This section describes a search among 12 crystals of the WC type for a lattice parameter a of 2.90 Å, allowing 0.02 Å. Candidates are calculated one at a time with MEAM in LAMMPS. The table below gives the mean atomic mass of each candidate, which is known beforehand.

| candidate | mean atomic mass (u) |
|---|---|
| CoPd | 82.68 |
| NiCu | 61.12 |
| MgAl | 25.64 |
| TiAl | 37.42 |
| FeCo | 57.39 |
| TiCo | 53.40 |
| CoNi | 58.81 |
| CoPt | 127.01 |
| PtMo | 145.52 |
| TiV | 49.40 |
| LiMg | 15.62 |
| CuPt | 129.31 |

To guide the choice, we rely on earlier results for crystals of the WC type: in these, a higher mean atomic mass is mostly found together with a smaller lattice parameter a.

We begin with MgAl, whose lattice parameter a comes out at 3.06 Å. We are above the target, so a crystal with a higher mean atomic mass comes next. For CoNi, with 58.81 u, the value is 2.49 Å. The linear estimate from the last two results is a mean atomic mass of about 34.95 u. Among the remaining crystals, TiAl, with 37.42 u, is nearest, and its value is 2.92 Å. The result agrees with the target within the tolerance, so the search ends with this crystal.